## Matching a required ionisation energy within films that contain chlorine

Which of 13 films that contain chlorine has an ionisation energy of 7.0 eV, within 0.1 eV? The ionisation energy is calculated with PBE in the unnamed plane-wave code, one candidate at a time. For each candidate, the mean nearest-neighbour distance from earlier calculations is:

```
candidate            crystal structure                     film  mean nearest-neighbour distance (Å)
Cd3Cl2F4(111)                        –  10 Å, Cl at the surface                               2.4312
Sr3Ca2PbCl12(11-20)                  –   8 Å, Ca at the surface                               2.8988
RbCl(001)                    rock salt                   13.4 Å                               3.3175
KCl(110)                             –   11 Å, K at the surface                               3.1099
CaClF(11-20)                  P6_3/mmc                    3.9 Å                               2.3869
CsKPtBr3Cl3(11-20)                 R3m                    7.5 Å                               2.6383
CsCl(110)                            –  14 Å, Cl at the surface                               3.5233
Sr3Hg2PbCl12(11-20)                  –   8 Å, Hg at the surface                               2.6904
SrClF(100)                      P4/nmm                   10.4 Å                               2.6344
Tl2SnCl6(111)                    Fm-3m                   11.9 Å                               2.6634
RbKCl2(110)                     P4/mmm                   13.1 Å                               3.2185
NaCuCl2(11-20)                    P3m1                    4.1 Å                               2.3434
Li2ClF(11-20)                     P3m1                    7.1 Å                               1.9412
```

Among films that contain chlorine, those with a larger mean nearest-neighbour distance have mostly had a lower ionisation energy in earlier results, and the search uses this.

First candidate: RbCl(001). Its ionisation energy comes out as 6.0 eV.

The value lies below the target, so Sr3Ca2PbCl12(11-20) is chosen for its smaller mean nearest-neighbour distance, 2.8988 Å. It yields 6.1 eV.

The value falls short of the target, so the next candidate has a smaller mean nearest-neighbour distance. Cd3Cl2F4(111), at 2.4312 Å, gives 8.2 eV.

Drawing a straight line through the two most recent results points to a mean nearest-neighbour distance of roughly 2.6984 Å. Among the candidates left, Sr3Hg2PbCl12(11-20) lies closest, at 2.6904 Å, and its calculation returned 6.4 eV.

Following a linear estimate, the target should lie at a mean nearest-neighbour distance of about 2.6040 Å. No remaining crystal is closer to this than SrClF(100), at 2.6344 Å. Its result is 6.6 eV.

No candidate was found for the target of 7.0 eV. The expected mean nearest-neighbour distance lies between 2.4312 Å and 2.6344 Å, as set by the results and the search rule, and no untried candidate has a value there. SrClF(100) came closest, with 6.6 eV.